## Finding the biaxial strain in the (110) plane that gives HfC (rock salt) the wanted density

We want to find the biaxial strain in the (110) plane at which HfC (rock salt) has a density of 12.762 g/cm³, within 0.020 g/cm³. The runs are done with PBEsol in VASP. Keep in mind that calculations are available only at -1, -0.5, 0, +0.5 and +1 %, so the answer has to be one of these settings.

A first run at 0 % gives 12.956 g/cm³. So far the result is too high. Recall that stretching a crystal usually lowers its density. Following that, we try +1 % next and obtain 12.764 g/cm³. That is close enough to the target of 12.762 g/cm³, and the search ends after two runs.